Let's search 10 crystals that contain hafnium for one whose band gap comes to 4.200 eV, within 0.100 eV, calculating one candidate at a time with optB88-vdW in SIESTA 5.4.2. We can write down the formation energy for each candidate, since earlier calculations already give it:

```
candidate,structure,formation energy (eV/atom)
Hf3GeO8,Cm,-3.1711
ZrHf2C3,I4/mmm,-1.1093
HfWSiGe,P2_1/m,-0.1308
Hf3Ge3N8,Imm2,-0.9707
Hf2TiO6,C222,-3.3907
ZrHf2SnO8,Cm,-3.2782
Hf2Te2SeS,P3m1,-1.2681
HfSiC2,P3m1,-0.1779
HfGeO4,P2/c,-2.6589
HfTa3O8,C2/m,-3.1136
```

Because earlier results for crystals that contain hafnium show a higher formation energy mostly paired with a smaller band gap, the formation energy guides which candidate to try.

The first candidate is ZrHf2C3, and it gives 0.000 eV. Below the target. Next is Hf2TiO6, whose formation energy is lower at −3.3907 eV/atom, giving 4.231 eV. So this is the crystal we were looking for.